The question here is which of 14 crystals of space group Imma has a band gap of 1.3 eV, within 0.2 eV. The band gap is calculated one candidate at a time with LAK in VASP. For the relaxation of the crystal structures, PBEsol was used, a different method from the one behind these values. Before the search starts, the mean atomic mass of each candidate is known. The values are given below.

```
candidate	mean atomic mass (u)
SrTiO3	37
ZrAlCu	61
ZrHfC2	73
Mg4TeSeS2	46
YAlO3	33
Mg2SiO4	20
K2Li2SeS	34
Co2CuS2O2	40
TiMoN	53
Si2GeN4	26
ZrAlAu	105
TiMnNiO4	32
MgAlGaO4	26
SrZrO3	45
```

Among crystals of space group Imma, the band gap has mostly been found to decrease as the mean atomic mass becomes higher in earlier results, so this helped decide which candidate to try next.

The search starts with ZrHfC2, which gives 0.0 eV. This is too low, so the next candidate has a lower mean atomic mass: ZrAlCu, with 61 u. It gives 0.0 eV. Since the result is below the target, a crystal with a lower mean atomic mass is chosen next. This is Mg4TeSeS2, whose mean atomic mass is 46 u, and it gives 1.4 eV. This result is close enough to the target of 1.3 eV, so the search ends with this crystal after three runs.